We search 14 oxygen vacancies for a defect formation energy of 2.40 eV, with a tolerance of 0.20 eV, calculating one candidate at a time with r2SCAN in VASP. From previous calculations we already know the maximum shift of a host atom of each candidate. These values are collected in the following table.

```
candidate  crystal structure                                                    defect  max. shift of a host atom (Å)
Ga3PO7                   R3m                 O vacancy (3-fold site), cell of 32 atoms                            0.7
BaTiO3                  Amm2                O vacancy (next to 2 Ti), cell of 29 atoms                            0.1
ZnCr2O4             I4_1/amd                               O vacancy, cell of 27 atoms                            0.3
Ca4Sb2O               I4/mmm                               O vacancy, cell of 34 atoms                            0.1
RbHf2GaO6             P4/mmm                 O vacancy (4-fold site), cell of 29 atoms                            0.9
Zr2SiGeO8                I-4                O vacancy (next to 1 Si), cell of 23 atoms                            0.2
HfTi2VO8                  Pm                 O vacancy (site 6 of 8), cell of 23 atoms                            0.2
GaInCu2O4              P-3m1       O vacancy (next to 1 Cu and 3 Ga), cell of 31 atoms                            0.4
MgZn2O3               Cmc2_1       O vacancy (next to 3 Mg and 1 Zn), cell of 23 atoms                            0.3
Si3SnO8                 Cmmm  O vacancy (next to 1 O, 2 Si and 1 Sn), cell of 23 atoms                            0.8
GeO2                   I-42d                               O vacancy, cell of 23 atoms                            0.4
ZrHfTi2O8                 P2                 O vacancy (site 1 of 4), cell of 23 atoms                            0.1
ScAsO4              I4_1/amd                               O vacancy, cell of 35 atoms                            0.3
Ta2O5                     Cm                O vacancy (site 8 of 11), cell of 41 atoms                            0.2
```

In earlier results for oxygen vacancies, crystals with a larger maximum shift of a host atom have usually had a lower defect formation energy. The search makes use of this trend.

Our first candidate, the O vacancy in Ca4Sb2O, gives 6.72 eV. The result is above the target, so we move to a crystal with a larger maximum shift of a host atom. We choose the O vacancy in Ga3PO7 (0.7 Å), which gives 5.07 eV. This is too high, so the next candidate should have a larger maximum shift of a host atom: the O vacancy in RbHf2GaO6, with 0.9 Å. It gives 2.28 eV. This is the crystal we were looking for, so the search stops here.